### Tuning the band gap of ZnSnO3 (R32) by pressure

For ZnSnO3 (R32), the pressure is varied until the band gap comes within 0.010 eV of 3.150 eV, with each setting calculated in GPAW 26.7.0 at the HSE06@PBE level. Prior to these calculations, all structures were relaxed with PBEsol. Only the settings 0, 2.5, 5 and 7.5 GPa are available for runs.

The initial setting is 0 GPa, for which the calculation gives 2.989 eV. The first run was made at the extreme setting of the range, and the value obtained there was too low. Only settings on one side remain, so 2.5 GPa is run next. It gives 3.075 eV. The last two runs are joined by a straight line, which meets the target at roughly 4.7 GPa. A run at 5 GPa, the nearest available setting, yields 3.155 eV. The target is thereby met within the tolerance, so no further runs are made.